**Screening crystals of space group P3m1 by minimum direct gap**

Among 11 crystals of space group P3m1, which one reaches a minimum direct gap of 1.313 eV, within 0.090 eV? Calculations with RPBE in GPAW 26.7.0 go through them one at a time. For the record, PBEsol was used to relax the crystal structures before these values were calculated.

For every candidate, the mean atomic mass is known in advance, as the table shows.

| candidate | mean atomic mass (u) |
|---|---|
| ScGaN2 | 35.67 |
| Mg4SiGeO8 | 23.28 |
| In3AsP2 | 80.22 |
| ScGaSb2 | 89.55 |
| ScGaP2 | 44.16 |
| AlGaInP3 | 50.74 |
| Sn2PbTe2Se | 129.80 |
| B2PN | 16.65 |
| GaIn2P3 | 65.38 |
| ScGaAs2 | 66.13 |
| ZrHfTiO6 | 45.95 |

The choice is guided by a trend seen earlier for crystals of space group P3m1: those with a higher mean atomic mass tend to have a smaller minimum direct gap. First up is ScGaSb2, which gives 0.616 eV. Since the value falls short, we turn to ScGaAs2, with a lower mean atomic mass of 66.13 u. The result is 1.041 eV. By a straight line through the two latest points, the target corresponds to a mean atomic mass of about 51.14 u. We pick AlGaInP3, at 50.74 u, and get 1.283 eV. That is a match, which ends the search after three runs.